This entry records the search for a crystal, among 9 crystals of four elements, with an electronic permittivity of 5.72, within 0.10. The electronic permittivity is calculated with r2SCAN+D4 in the unnamed plane-wave code, one candidate at a time.

The following table lists the minimum direct gap of the candidates, taken from previous calculations.

```
candidate   structure  minimum direct gap (eV)
Be2GaCuS4       I-42m                     2.81
MgZnCd2S4          Pm                     2.25
LiMg2InS4       I-42m                     3.32
AlGaCu2S4         I-4                     1.77
Be2InCuS4       I-42m                     2.11
MgGaInO4         Imma                     2.98
AlGa3As2P2         Cm                     1.73
La4TeSO4         Cmmm                     2.87
SrBiIO2          Cmcm                     3.77
```

Among crystals of four elements, earlier results indicate that a larger minimum direct gap mostly goes with a lower electronic permittivity. The choice of candidates follows this trend.

Be2GaCuS4 is taken as the starting candidate, and its electronic permittivity is found to be 6.01. With the value too high, La4TeSO4 is chosen next for its larger minimum direct gap of 2.87 eV. The calculation returns 5.67. With this result inside the tolerance, the crystal sought has been found after two runs.